Among 11 crystals that contain oxygen, we look for one with a minimum direct gap of 5.3 eV, within 0.2 eV. The minimum direct gap is calculated with AM05 using VASP 6.6.1, for one candidate after another. Before these calculations, the structures had been relaxed with another method, PBEsol.

We start from the mean atomic mass, which is known for all candidates. It is listed here:

| candidate | structure | mean atomic mass (u) |
|---|---|---|
| CaH12Cl2O6 | P321 | 10 |
| LuScSi2O7 | C2 | 35 |
| ZrO2 | I4_1/amd | 41 |
| Mg2ZnCdO4 | P4mm | 36 |
| KLaTi2O6 | I-42m | 37 |
| YAlO3 | cubic perovskite | 33 |
| ZrHfPb2O6 | I4mm | 78 |
| Ba2Al2HgO6 | R-3m | 57 |
| Zn2GeSnO6 | R3 | 42 |
| SnO2 | rutile | 50 |
| Mg3ZnO4 | R-3m | 25 |

Earlier results for crystals that contain oxygen show that those with a higher mean atomic mass mostly have a smaller minimum direct gap, and this guides the choice of candidates. First we calculate Mg2ZnCdO4 and obtain 2.2 eV. As the value falls short of the target, a crystal with a lower mean atomic mass is chosen next. This is Mg3ZnO4, at 25 u, and the result is 3.3 eV. Below the target: a lower mean atomic mass is needed, and CaH12Cl2O6, at 10 u, gives 5.2 eV. That is close enough to 5.3 eV, and the search ends with this crystal.